**Density of ZrHfSi2O8 (Amm2) as a function of pressure**

The task is to find the pressure at which the density of ZrHfSi2O8 (Amm2) reaches 6.175 g/cm³, within 0.030 g/cm³. PET-OMat-S+D3(BJ) calculations in UPET provide the answer. The available runs cover 0, 1.5, 3 and 6 GPa and no settings in between.

A first calculation at 1.5 GPa returns 5.825 g/cm³.

The current result is too low, and pressure raises the density. The search therefore tries 3 GPa next and obtains 5.971 g/cm³.

From the last two runs, a linear estimate gives about 5.1 GPa. The closest setting is 6 GPa, and it gives 6.188 g/cm³.

That meets the target of 6.175 g/cm³ within the tolerance, and the search stops.